This search looks for the biaxial strain in the (0001) plane that gives CaCN2 (R-3m) a band gap of 3.589 eV, within 0.008 eV. All runs use WC in SIESTA. Only a fixed set of settings is available for runs, namely -0.75, 0, +0.75 and +1.5 %.

The first run, at -0.75 %, gives 3.698 eV. The first run already used the setting at one end of the range, and the result came out too high. That leaves only the settings on one side, so the next run uses +0.75 %, which gives 3.587 eV. This is close enough to the target of 3.589 eV, which ends the search after two runs.